Among 12 crystals of space group P-6m2 that contain sulfur, which one has a mean nearest-neighbour distance of 2.74 Å, within 0.02 Å? r2SCAN calculations in the unnamed code are run for one candidate at a time.

For every candidate, the mean atomic mass is already known. It is listed below.

| candidate | mean atomic mass (u) |
|---|---|
| Ni2SeS | 57.10 |
| AlGaIn2S6 | 51.87 |
| Al4SbPS3 | 39.65 |
| Al4PS3N | 27.68 |
| NaBiS2 | 74.02 |
| Nb4Se3S | 80.07 |
| TlBiS2 | 119.37 |
| Mg4Se3S | 45.77 |
| InBiS2 | 96.98 |
| LuTaS2 | 105.01 |
| VTl2CS | 100.75 |
| Pb6SeS5 | 123.54 |

For crystals of space group P-6m2 that contain sulfur, mean atomic mass and mean nearest-neighbour distance mostly rise together: a higher mean atomic mass, a larger mean nearest-neighbour distance. This guides which candidate comes next. Al4SbPS3 is calculated first. It gives 2.44 Å. This is too low. The next candidate is InBiS2, whose mean atomic mass is higher, at 96.98 u. It gives 2.74 Å. This is the one that was looked for, with the target of 2.74 Å met.